Selection of crystals that contain molybdenum by formation energy

This search looked among 12 crystals that contain molybdenum for one with a formation energy of −0.71 eV/atom, within 0.02 eV/atom. Candidates were calculated one after another using MACE-MPA-0+D3(BJ) in MACE 0.3.16.

For each candidate, the volume per atom from earlier calculations is given here.

| candidate | volume per atom (Å³) |
|---|---|
| MoSe2 (P6_3/mmc) | 20.4 |
| MoTeSe (P-6m2) | 22.3 |
| MoSeS (P3m1) | 18.9 |
| MoS2 (R3m) | 17.5 |
| MoSeS (Cm) | 18.9 |
| WMo3Se6S2 (Cm) | 19.9 |
| Mo3SeS5 (Cm) | 18.0 |
| MoSnS4 (P-6m2) | 19.5 |
| W3MoSe4S4 (Pm) | 19.1 |
| WMoTe2S2 (P-6m2) | 20.8 |
| WMo3S8 (Pmm2) | 17.9 |
| WMo3Se4S4 (Cm) | 19.0 |

Candidates were chosen using a trend seen in earlier results for crystals that contain molybdenum, where a larger volume per atom mostly came with a higher formation energy.

MoSeS (Cm) was taken as the first candidate. Its formation energy was −0.84 eV/atom.

To raise the value, a larger volume per atom was needed. WMo3Se6S2, with a volume per atom of 19.9 Å³, came next and gave −0.74 eV/atom.

From the last two results, a straight line pointed to a volume per atom of about 20.2 Å³. The remaining crystal closest to this was MoSe2, with 20.4 Å³. Its result was −0.70 eV/atom.

This crystal satisfied the target within the tolerance, and no further candidates were checked.